Search over the biaxial strain in the (0001) plane for TaN (WC type), target maximum zone-centre phonon frequency without LO shift 570.9 cm⁻¹, tolerance 2.0 cm⁻¹. Method PBEsol, program GPAW. Only the following settings are open for runs: -3, -2, -1 and 0 %.

Run 1, at 0 %, gives 558.2 cm⁻¹. The starting setting was the end of the available range, and its value was too low. The search can move in one direction only. Next: -2 %, giving 581.1 cm⁻¹. From a linear estimate through the last two points, the target lies at about -1.1 %. The nearest setting available is -1 %, which gives 570.0 cm⁻¹. The target was 570.9 cm⁻¹, and this result is within tolerance. Done.

The table gives every run in order of execution.

| strain (%) | max. phonon at Γ, no LO shift (cm⁻¹) |
|---|---|
| 0 | 558.2 |
| -2 | 581.1 |
| -1 | 570.0 |